Target: a maximum gap near the Fermi level of 1.57 eV, within 0.05 eV, among 11 point defects in crystals that contain indium. Each candidate is calculated in turn with PBEsol in VASP 6.6.1. The table below lists the distance to the site's neighbours of each candidate, taken from earlier calculations.

| candidate | crystal structure | defect | mean distance to neighbours (Å) |
|---|---|---|---|
| Sc4InN5 | R-3m | 20% O | 2.2709 |
| GaIn2P3 | P3m1 | Cd-doped, +0.5% biaxial strain in the (0001) plane, cell of 24 atoms | 2.5214 |
| Al3InSbP3 | Pmm2 | Sn-doped, cell of 32 atoms | 2.5601 |
| SrInAs | P3m1 | 11.1% Na | 3.0557 |
| YScInN3 | P3m1 | Sn-doped, cell of 24 atoms | 2.3015 |
| Al3GaIn2Sb6 | Cm | 5.56% Te | 2.8479 |
| AlGa2InO6 | R3 | Hg-doped, cell of 40 atoms | 2.2863 |
| Sc3In2N5 | C2/m | Zn-doped, cell of 30 atoms | 2.2932 |
| GaInO3 | R3c | Si-doped, cell of 40 atoms | 1.8434 |
| InAlSb2 | R3m | Si-doped, cell of 28 atoms | 2.5017 |
| AlIn2Sb3 | Cm | 8.33% Ti | 2.7124 |

Earlier results for point defects in crystals that contain indium show that those with a larger distance to the site's neighbours mostly have a smaller maximum gap near the Fermi level. This guides the choice of candidates. A first calculation for AlIn2Sb3 with 8.33% Ti returns 0.29 eV. Next, Si-doped GaInO3, picked for its smaller distance to the site's neighbours of 1.8434 Å because the last value was too low. It returns 1.54 eV. Target of 1.57 eV met. This crystal is the one the search was after.